The task is to find, among 14 crystals that contain tantalum, a crystal whose density of states near the Fermi level is 0.59 states/eV per atom within 0.03 states/eV per atom. Each candidate is computed in turn with r2SCAN in VASP. Structural relaxation was not part of these runs: it had been done before with LDA. The candidates, with their known mean atomic mass, are:

```
candidate           mean atomic mass (u)
TiTaW2 (Cmm2)                     149.12
Ta2Te (P-3m1)                     163.17
TaVS5 (Pm)                         56.03
Ba2TaFeO6 (P4/mmm)                 60.74
TaCo3CuW (R3m)                    100.86
TiTa2NbC4 (Cmmm)                   68.84
TaC (zinc blende)                  96.48
TaMoSi3Ge (P4mm)                   72.30
HfTaNb2N4 (P2/m)                   75.16
ZrHfTa2Si4 (Pm)                    92.99
ZrTa3Si4 (Pmm2)                    93.30
TaMnAlPt (F-43m)                  114.49
TaSi4C5 (R3m)                      35.33
TaNbW2CN3 (P4mm)                   86.95
```

Among crystals that contain tantalum, earlier results show that the density of states near the Fermi level is mostly higher where the mean atomic mass is higher. This rule guides the search.

To start, we take TaSi4C5, which gives 0.25 states/eV per atom. As the value falls short of the target, the next candidate should have a higher mean atomic mass. This is TaMoSi3Ge, at 72.30 u, which gives 0.22 states/eV per atom. Here the rule of thumb fails: TaMoSi3Ge lies further from the target, so more than mean atomic mass matters. The search proceeds. To bring the value up, the next candidate has a higher mean atomic mass: TaMnAlPt (114.49 u). It returns 0.58 states/eV per atom. The search ends with TaMnAlPt at 0.58 states/eV per atom, after three runs.